Pressure as a control parameter for the lattice parameter a of Ga3InSb4 (R3m)

For Ga3InSb4 (R3m), the pressure is sought at which the lattice parameter a comes to 4.378 Å, with a tolerance of 0.009 Å. Each run is a vdW-DF-C09 calculation in SIESTA 5.4.2. Calculations are available only at 0, 2, 4 and 8 GPa.

At 0 GPa, the starting point, the value is 4.429 Å. It is known that pressure usually shortens the lattice parameters. Given a result that is too high, the search continued with 4 GPa, which gave 4.323 Å. A linear estimate from the last two runs places the target near 1.9 GPa. The closest setting that can be used is 2 GPa, and it yields 4.372 Å. This lies within the tolerance, and the search ends after three runs.